This section searches 13 crystals of space group R-3m for an elastic constant C33 of 236.23 GPa, with a tolerance of 9.00 GPa. Each candidate is calculated in turn with PET-OMat-S using UPET 0.3.1.

The following table reports the volume per atom of each candidate from earlier calculations.

| candidate | volume per atom (Å³) |
|---|---|
| Al2Cu2Ag | 14.55 |
| Li2NiAg4Pt | 15.51 |
| LaTlSe2 | 32.72 |
| Pt4GeS5 | 16.55 |
| Pt4GeTe5 | 22.54 |
| Pt4GeSe5 | 19.07 |
| Ta4NbC5 | 11.27 |
| Li4AsCl | 19.64 |
| Al2TeS | 21.27 |
| InFe2Co4Si | 12.22 |
| NaAsSe2 | 23.70 |
| LiAl2CuPd4 | 13.84 |
| Fe2SbBr | 20.34 |

Within crystals of space group R-3m, earlier results link a larger volume per atom to a smaller value of elastic constant C33 in most cases. The candidates are chosen accordingly.

Starting with Pt4GeS5, the elastic constant C33 is found to be 122.86 GPa. This result is too low, so the next candidate has a smaller volume per atom: Ta4NbC5, with 11.27 Å³. It gives 493.10 GPa. A straight line through the last two results places the target at a volume per atom of about 14.93 Å³. Of the remaining candidates, Al2Cu2Ag comes closest with 14.55 Å³, and it gives 218.59 GPa. The last two results, joined by a straight line, point to a volume per atom of about 14.34 Å³. LiAl2CuPd4, with 13.84 Å³, is the closest remaining candidate and gives 236.12 GPa. This crystal matches the target 236.23 GPa, so the search stops here after four runs.